Finding the biaxial strain in the (001) plane at which Ta3NbO10 (Pm) has a given minimum direct gap

We want the minimum direct gap of Ta3NbO10 (Pm) to be 2.77 eV, within 0.02 eV. The question is which biaxial strain in the (001) plane gives this. Calculations with PBEsol in Quantum ESPRESSO answer it. The runs can be done at -1, 0, +1 and +2 %. No other settings are possible.

The first setting is 0 %. The value there is 2.65 eV.

The value is below the target. We do not yet know the direction. A second run at -1 % gives 2.55 eV.

A linear estimate from the last two runs gives about +1.2 %. The nearest available setting is +1 %. There we get 2.77 eV.

That is within the tolerance, and no further run is needed.